Which of 15 crystals that contain arsenic has a density of 4.9 g/cm³, within a tolerance of 0.1 g/cm³? To answer this, the density of individual candidates is calculated in turn with PET-MAD-S 1.6+D3(BJ) in UPET. The mean atomic mass of each candidate is already known and is listed in the following table.

| candidate | structure | mean atomic mass (u) |
|---|---|---|
| In6BAs7 | R3m | 87.44 |
| BiAsTeSe2 | R3m | 113.89 |
| Ga3In2SbAs4 | I-4m2 | 86.03 |
| Al3Sb2As | Imm2 | 66.56 |
| Al4GaAsP4 | R3m | 37.65 |
| Al7InAs2P6 | C2 | 39.96 |
| Al3GaBiAs3 | R3m | 73.05 |
| Y4As2Te3 | P-6m2 | 98.70 |
| Al4GaAs5 | Imm2 | 55.23 |
| As2S3 | P-1 | 49.20 |
| CaCd2As2 | P-3m1 | 82.95 |
| AlIn3As4 | Cm | 83.89 |
| GaIn2As2P | I-4m2 | 80.03 |
| AlAsO4 | I-4 | 27.65 |
| Al5Sb4As | I-4 | 69.69 |

Among crystals that contain arsenic, a higher mean atomic mass has generally been found to accompany a higher density in earlier results. The selection of candidates is guided accordingly. The first candidate is As2S3, with a density of 3.3 g/cm³. This value is too low, so a crystal with a higher mean atomic mass is considered next: GaIn2As2P, whose mean atomic mass is 80.03 u. It gives 5.3 g/cm³. A linear estimate from the last two results puts the target near a mean atomic mass of 73.86 u. The closest remaining candidate is Al3GaBiAs3 (73.05 u), which yields 4.9 g/cm³. This crystal is therefore the one that was sought, and the search ends after three runs.